We look for the strain along a shortest lattice vector under uniaxial stress at which the ionisation energy of GeS (single layer) reaches 4.976 eV, within 0.007 eV, and answer this with PBE calculations in GPAW 26.7.0. We restrict the search to -1.5, -0.75, 0, +0.75 and +1.5 %, since the setup allows runs at these settings only.

We start at 0 % and get 5.057 eV.

We are above the target, but one result cannot show the direction. A second run at +0.75 % gives 5.021 eV.

A linear estimate from the last two runs puts the target near +1.69 %. We run the nearest available setting, +1.5 %, and get 4.980 eV.

This is within the tolerance, so the search ends.

All runs so far appear in the following table in the order in which they were made.

```
strain (%)	ionisation energy (eV)
0	5.057
0.75	5.021
1.5	4.980
```